The goal is a minimum direct gap of 3.523 eV, within 0.100 eV. The candidates are 13 crystals that contain magnesium. We calculate them one after the other with WC, using SIESTA 5.4.2. Structure relaxation was a separate step. It used another method, PBEsol. Below is the mean atomic mass of each candidate. These values are already known.

| candidate | structure | mean atomic mass (u) |
|---|---|---|
| MgCdTe2 | P3m1 | 98.0 |
| MgNb2O6 | Pbcn | 34.0 |
| MgScGaO4 | R3m | 29.0 |
| MgGa2O4 | spinel | 32.5 |
| Mg6SnO7 | R-3m | 26.9 |
| MgSiAs2 | I-42d | 50.6 |
| MgCdSeS | R3m | 61.9 |
| MgCd4Te2Se3 | R3m | 96.6 |
| Mg2SiO4 | spinel | 20.1 |
| MgSiO3 | C2/m | 20.1 |
| Mg2Zn3S5 | R3m | 40.5 |
| Mg6ZnO7 | R-3m | 23.1 |
| Mg3Zn2O5 | I4/mmm | 28.4 |

Among crystals that contain magnesium, the minimum direct gap is mostly smaller where the mean atomic mass is higher. This is known from earlier results. We choose candidates with it in mind.

For MgScGaO4, the first candidate, the minimum direct gap is 3.252 eV. The result is too low. Next comes a crystal with a lower mean atomic mass. We take Mg6ZnO7 (23.1 u) and get 3.579 eV. The search ends here, after two runs. This is the crystal we looked for.